The task was to find the share of Se replaced by S that brought the Debye temperature of Zn4TeSe3 (Amm2) to 297.3 K, within 2.0 K. Each run was a Stillinger-Weber calculation done in LAMMPS 22 Jul 2025. We restricted ourselves to 0, 33.3, 66.7 and 100 %, because no calculations could be carried out at any other setting.

Our first run was at 0 %. It gave 287.4 K. We had started at one end of the range, and the result there was already too low. Because no setting lay further out on that side, the search could only continue in the other direction. The next run used 33.3 % and returned 298.6 K. This met the target of 297.3 K within the tolerance, so we stopped.